**Target band gap: a search among crystals of space group C2/m**

The question is which of 8 crystals of space group C2/m has a band gap of 2.566 eV, within 0.100 eV. We calculate the band gap one candidate at a time with HSE06 in VASP. Before these calculations, the structures were relaxed with a different method, r2SCAN.

Each candidate's mean atomic mass is known beforehand and is listed here.

| candidate | mean atomic mass (u) |
|---|---|
| YSc2InN4 | 43.71 |
| In2Ge2O7 | 44.26 |
| Mg2ZnCdSe4 | 67.79 |
| MgV2O6 | 24.69 |
| ZrPt2SnS8 | 71.38 |
| Ca3V2O8 | 26.93 |
| ZrPtSn2Se8 | 96.29 |
| Zn2GeSn2O8 | 43.75 |

Within crystals of space group C2/m, the band gap is mostly smaller when the mean atomic mass is higher, based on earlier results. We lean on that here. Starting with MgV2O6, we get a band gap of 4.125 eV. That is too high, so we move to a crystal with a higher mean atomic mass: Mg2ZnCdSe4, at 67.79 u. It gives 1.345 eV. The straight line through the two most recent results hits the target at about 48.86 u in mean atomic mass. Nearest remaining is In2Ge2O7, at 44.26 u, giving 3.860 eV. Closing note on this search. The results so far, read together with the guiding rule, put the mean atomic mass of the wanted crystal between 44.26 u and 67.79 u. Among the candidates not yet tried, none has a mean atomic mass in that range. Nearest so far: 1.345 eV, for Mg2ZnCdSe4.